For ScCuTe2 (P3m1), we search for the strain along [11-20] under uniaxial stress that gives a uniaxial stress of 0.8 GPa within 0.1 GPa, using PBE in GPAW 26.7.0. The data set contains runs at -2, -1, +1 and +2 % only.

We start at −1 % and obtain −0.6 GPa. The current value is too low, and more stretching needs more tensile stress. The search therefore continues with +1 %, where it finds 0.6 GPa.

The value moves toward the target without reaching it. We continue to +2 % and obtain 1.2 GPa. No setting meets the target. The results at +1 % and +2 %, two neighbouring settings, bracket 0.8 GPa, but neither lies within the tolerance. The closest is +1 %, with 0.6 GPa, and a straight line between the two results reaches the target at about +1.3 %.

The following table records all runs from this section in the order they ran.

```
strain (%)	uniaxial stress (GPa)
-1	-0.6
1	0.6
2	1.2
```